Setting the band gap of SrSe (rock salt) by varying the pressure

We look for the pressure that brings the band gap of SrSe (rock salt) to 2.306 eV, allowing a tolerance of 0.020 eV. The calculations use SCAN in VASP. Since calculations could be done at 0, 2, 4 and 8 GPa only, the question must be answered among these values.

At 4 GPa, the starting point, the result is 2.472 eV. The result lies above the target, and the direction is not yet known, so we add a run at 2 GPa. It gives 2.555 eV.

A straight line through the last two runs reaches the target at about 8.0 GPa. The nearest available setting is 8 GPa, which gives 2.314 eV. That is close enough to 2.306 eV, and the search stops after three runs.